On the dependence of the density of SiSbAsO7 (P6_3) on pressure

The question taken up next concerns SiSbAsO7 (P6_3): which pressure gives it a density of 4.183 g/cm³, to within 0.050 g/cm³? It is settled by calculations with PBE in VASP 6.6.1. Calculations are available at 0, 5, 10 and 20 GPa and at no other settings.

At 0 GPa, the starting point, the result is 3.888 g/cm³.
So far the result is too low. It is known that pressure raises the density, and this points the search toward 5 GPa. The value there is 4.184 g/cm³.
Here the result agrees with the target of 4.183 g/cm³ to within the tolerance, and the search closes after two runs.
An interpolation between the runs places the exact value of 4.183 g/cm³ at about 4.98 GPa.